## A wanted mean nearest-neighbour distance and where to find it among crystals that contain rubidium

The question is which of 11 crystals that contain rubidium has a mean nearest-neighbour distance of 3.3596 Å within 0.0500 Å. To answer it, we calculate the mean nearest-neighbour distance with PET-MAD-S 1.6 in UPET, taking the candidates one by one. We already know the mean atomic mass of all the candidates, and it is given in the following table.

| candidate | structure | mean atomic mass (u) |
|---|---|---|
| Rb2NaAlF6 | Fm-3m | 33.5 |
| Rb2InAgBr5Cl | I4mm | 82.9 |
| Rb2SrZnF6 | P4/mmm | 43.8 |
| RbSr2AsI2 | P-6m2 | 98.2 |
| Rb2O | rutile | 62.3 |
| RbLiGe2 | Imm2 | 59.4 |
| RbZnH3 | cubic perovskite | 30.8 |
| Cs5RbBr6 | P2/m | 102.5 |
| Rb2SnI4BrCl | I4mm | 101.4 |
| Rb2KInF6 | Fm-3m | 43.9 |
| Rb4PCl | P-6m2 | 68.0 |

Among crystals that contain rubidium, a higher mean atomic mass has mostly gone together with a larger mean nearest-neighbour distance in earlier results. We use this trend to decide which candidate to try next. For the first candidate, Rb2SrZnF6, the mean nearest-neighbour distance comes to 2.2905 Å. As the last result is too low, we pick RbSr2AsI2, whose mean atomic mass of 98.2 u is higher, and find 3.3549 Å. The result lies close enough to the target of 3.3596 Å, and this crystal is therefore the one sought.